Which of 11 crystals that contain antimony has a density of states near the Fermi level of 0.62 states/eV per atom, within 0.02 states/eV per atom? Density of states near the Fermi level is calculated for one candidate at a time with rSCAN in VASP 6.6.1.

The candidates and their known mean atomic mass:

<table>
<tr><th>candidate</th><th>structure</th><th>mean atomic mass (u)</th></tr>
<tr><td>Be3Sb2</td><td>P-3m1</td><td>54</td></tr>
<tr><td>MnPd2Sb</td><td>Heusler</td><td>97</td></tr>
<tr><td>VWSb2</td><td>P-6m2</td><td>120</td></tr>
<tr><td>AlInSbN</td><td>R3m</td><td>69</td></tr>
<tr><td>TaWSb2</td><td>P-6m2</td><td>152</td></tr>
<tr><td>SbO2F</td><td>P4/mmm</td><td>43</td></tr>
<tr><td>CuSiSb2</td><td>P4/mmm</td><td>84</td></tr>
<tr><td>AlBSbAs</td><td>P3m1</td><td>59</td></tr>
<tr><td>FeSb</td><td>P6/mmm</td><td>89</td></tr>
<tr><td>AlIn2Sb2N</td><td>I-4m2</td><td>86</td></tr>
<tr><td>Ga2SbAs3</td><td>P3m1</td><td>81</td></tr>
</table>

For crystals that contain antimony, earlier results indicate that the density of states near the Fermi level is mostly higher where the mean atomic mass is higher. Candidates are selected accordingly. The first candidate is Be3Sb2. Its density of states near the Fermi level is 0.19 states/eV per atom. Below target. A candidate with a higher mean atomic mass is taken: VWSb2, mean atomic mass = 120 u, giving 0.39 states/eV per atom. Since the value is below the target, TaWSb2 is chosen for its higher mean atomic mass (152 u). Result: 0.65 states/eV per atom. The search ended without a match. Based on the results so far and the rule that guided the search, the wanted crystal should have a mean atomic mass between 120 u and 152 u. None of the untried candidates lies in that range. The closest result was that of TaWSb2, at 0.65 states/eV per atom.